# Locating the biaxial strain in its plane at which WSe2 (single layer) attains a target mean nearest-neighbour distance

For WSe2 (single layer), we seek the biaxial strain in its plane that yields a mean nearest-neighbour distance of 2.544 Å to within 0.001 Å, by means of r2SCAN calculations in VASP 6.6.1. Runs are available exclusively at -1, 0, +1 and +2 %, and no intermediate settings were examined.

An initial run at 0 % yields 2.530 Å.

The present value is too low. Because stretching a crystal usually moves its atoms apart, the appropriate next setting is +2 %, and this yields 2.544 Å. The result agrees with 2.544 Å to within the tolerance, so the search ends here, after two runs in total.